The task is to find the strain along [1-100] under uniaxial stress at which the uniaxial stress of Zn8Se3S5 (P3m1) reaches -1.84 GPa, within 0.20 GPa. Calculations with PBEsol in VASP 6.6.1 answer it. The search is limited to -2, -1, +1 and +2 %. Runs cannot be made at any other setting.

The search starts at -1 %. The result is -0.84 GPa. The value so far is too high. It is known that more stretching needs more tensile stress. The next setting is therefore -2 %. It gives -1.74 GPa. This is within the tolerance. The search ends.